The aim is to find the thickness of a film with (110) faces at which CaC2 (I4/mmm) attains an electron affinity of 3.09 eV, to within 0.01 eV. Calculations with HSE06@PBE in GPAW provide the answer. Before these calculations, the crystal structures had been relaxed with r2SCAN. Only the settings 8.1, 10.8, 13.5 and 16.2 Å enter the calculations, so the answer must come from among them.

The search starts at 8.1 Å, where the result is 2.90 eV. The initial run, at the extreme setting, undershoots. Since nothing lies further out, the search continues inward with 10.8 Å, which returns 3.01 eV. We continue in the same direction to 13.5 Å, since the last step did not go far enough. It gives 3.06 eV. Still short of the target after a step in the right direction, the search proceeds to 16.2 Å and finds 3.09 eV. This is within the tolerance of the target value, so the search ends.